The question is which of 9 single layers has an electron affinity within 0.10 eV of 3.94 eV. Calculations with PBEsol in Quantum ESPRESSO 7.5 are made for one candidate after another. Before these calculations, all structures were relaxed with PBE. The table below lists the band gap for each candidate. The values come from earlier calculations.

```
candidate	band gap (eV)
Ti2SeS3	0.4
PbO	2.5
TaIBrO	0.9
GeC	2.0
MoS2	1.7
S3Br	0.2
TiSnS4	0.0
CuInS2	1.1
SiC	2.5
```

Among single layers, a larger band gap mostly goes with a smaller electron affinity, as earlier results show. The search uses this to choose the next candidate.

The first candidate, TiSnS4, gives 6.39 eV.

Since the result is too high, MoS2 is chosen next for its larger band gap of 1.7 eV. It yields 4.31 eV.

A straight line through the last two points indicates a band gap of about 2.0 eV, and GeC, whose band gap of 2.0 eV is the nearest among the rest, returns 2.90 eV.

The search ended after three runs without a match. The results so far and the rule that guided the search place the wanted crystal at a band gap between 1.7 eV and 2.0 eV. None of the untried candidates has a band gap in that interval. The closest result was that of MoS2, at 4.31 eV.